The question is this. At which share of S replaced by Cl does the maximum gap near the Fermi level of MgZnCd2S4 (Pm) reach 1.88 eV, within 0.06 eV? Calculations with r2SCAN in the unnamed code will answer it. Calculations are available only at the following settings: 0, 6.25, 12.5 and 25 %.

The first run, at 0 %, gives 2.22 eV. The value from the first run is too high. That run used the outermost setting, so nothing lies further in that direction. We therefore turn to 6.25 %, and obtain 2.15 eV. On a linear estimate, the target lies at about 30.4 %. The nearest setting we can use is 25 %. There the value is 1.01 eV. The last two runs define a straight line. It meets the target at roughly 10.7 %. The closest setting available is 12.5 %, with a result of 1.89 eV. This is within the tolerance. No further run is needed.